The target is a volume per atom of 9.58 Å³, within 0.80 Å³, among 13 crystals that contain calcium. The volume per atom is obtained for one candidate at a time from r2SCAN calculations in GPAW. For all candidates, the mean atomic mass is available beforehand. The values are as follows.

| candidate | mean atomic mass (u) |
|---|---|
| CaMg2BiAs (P3m1) | 75 |
| CaAlSbS (R3m) | 55 |
| Ca2AgSb (Heusler) | 77 |
| CaMg2P2 (P-3m1) | 30 |
| CaCuO2 (P4/mmm) | 34 |
| CaZrTiPbO6 (I-4) | 48 |
| SrCaZrTiO6 (F-43m) | 36 |
| CaB6 (Pm-3m) | 15 |
| SrCaTe2 (P4/mmm) | 96 |
| CaTi2PbO6 (I-42m) | 44 |
| CaInAu2 (Heusler) | 137 |
| CaGaSiH (P3m1) | 35 |
| Ca2ZnAs2 (I4/mmm) | 59 |

In earlier results for crystals that contain calcium, the mean atomic mass and the volume per atom mostly rise together: a higher mean atomic mass goes with a larger volume per atom. This is used to select candidates.

The first crystal calculated is CaCuO2, with the result 11.72 Å³. This is too high, so a crystal with a lower mean atomic mass is taken next: CaMg2P2, whose mean atomic mass is 30 u. It gives 21.59 Å³. The result for CaMg2P2 moved away from the target, contrary to the rule of thumb, so the mean atomic mass is evidently not the only factor. The search continues. As the value exceeds the target, the next candidate is chosen with a lower mean atomic mass. This is CaB6 (15 u), which yields 10.12 Å³. This identifies the crystal sought, after three runs.